The lattice parameter c of La2CoPdSi4 (Amm2) should reach 11.4089 Å within 0.0400 Å. The pressure is varied to find the point. Method: PBEsol, program: VASP. Calculations can be done for 0, 4, 8 and 16 GPa and for no other settings.

At 8 GPa, the first calculation gives 11.1326 Å. The result is too low. From physics, pressure usually shortens the lattice parameters. That points to 4 GPa as the next setting. 4 GPa gives 11.2888 Å. By a straight line through the last two results, the target lies near 0.9 GPa. 0 GPa is the closest setting available. It yields 11.4763 Å. No setting reaches the target of 11.4089 Å. The neighbouring settings 0 GPa and 4 GPa give results on either side of it. Neither result is within the tolerance. The closer one is 0 GPa, with 11.4763 Å. A straight line between the two results reaches the target at about 1.4 GPa.